### Tuning the electronic permittivity of Si3Ge3N8 (Pm) by share of Ge replaced by Zr

Problem: find the share of Ge replaced by Zr at which the electronic permittivity of Si3Ge3N8 (Pm) reaches 6.2 within 0.1. The electronic permittivity is calculated with PBEsol in the unnamed code. Runs can be performed at 0, 33.3, 66.7 and 100 %, and at no other setting.

Run 1: at 0 %, result 4.7. An extreme setting was used first and gave a value below the target. The search is thus confined to the settings on the opposite side, of which 66.7 % is taken next. It yields 5.9. The last step fell short of the target. A run further along, at 100 %, yields 6.2. The deviation from 6.2 is within the tolerance. The search is complete after three runs.